### A target defect formation energy among point defects in crystals that contain nitrogen

Among 12 point defects in crystals that contain nitrogen, the aim is to find a crystal with a defect formation energy of 8.57 eV, within 0.40 eV. Each candidate is calculated in turn, using PET-OMat-S in UPET.

As a starting point, the workflow draws on earlier calculations of the outward shift of the neighbours, listed here for every candidate.

```
candidate  crystal structure                                      defect  mean outward shift of neighbours (Å)
TiNbCN                P4/mmm         Ti-on-Nb antisite, cell of 32 atoms                                   0.0
TaW2N3                   R32                 N vacancy, cell of 23 atoms                                   0.0
BC2N                    Pmm2                 B vacancy, cell of 31 atoms                                   0.1
Zr2HfCN2               P-3m1           N-on-C antisite, cell of 24 atoms                                   0.0
Sn3N4                   P31c  Sn vacancy (site 1 of 2), cell of 27 atoms                                   0.0
AlIn3N4                 P3m1  In vacancy (site 1 of 3), cell of 31 atoms                                   0.2
Sc3AlN4                 R-3m                Al vacancy, cell of 31 atoms                                   0.1
TaNbN2                 P-3m1                Nb vacancy, cell of 31 atoms                                   0.0
Al2GaInN4              P-42m                In vacancy, cell of 31 atoms                                   0.0
AlGaInN3                P3m1  Al vacancy (site 1 of 2), cell of 35 atoms                                   0.4
Nb3CN2                  Immm           C-on-N antisite, cell of 30 atoms                                  −0.1
Al3In5N8                  Cm  In vacancy (site 3 of 5), cell of 31 atoms                                   0.2
```

In earlier results for point defects in crystals that contain nitrogen, crystals whose outward shift of the neighbours is larger mostly have a defect formation energy that is higher, which serves as a guide for the selection.

The first candidate is the In vacancy in Al3In5N8, whose defect formation energy comes out as 5.72 eV. The result falls short of the target, so the search moves to the Al vacancy in AlGaInN3, whose outward shift of the neighbours of 0.4 Å is larger. It gives 8.17 eV. With this value the crystal meets the requirement, and no further candidates need to be calculated.